Consider ZnHgS2 (Cm). Calculations with PBE in SIESTA 5.4.2 are used to find the share of Hg replaced by Cd at which its band gap equals 1.638 eV, to within 0.040 eV. We are restricted to the settings 0, 33.3, 66.7 and 100 %, and no other runs can be performed.

We begin at 33.3 % and obtain 1.040 eV. We are below the target and do not yet know the direction to move in, so we calculate at 66.7 % as well and get 1.298 eV.

We are closer but not yet there, so we continue in the same direction to 100 %, where we find 1.625 eV. That is close enough to 1.638 eV to meet the tolerance, and the search is therefore finished.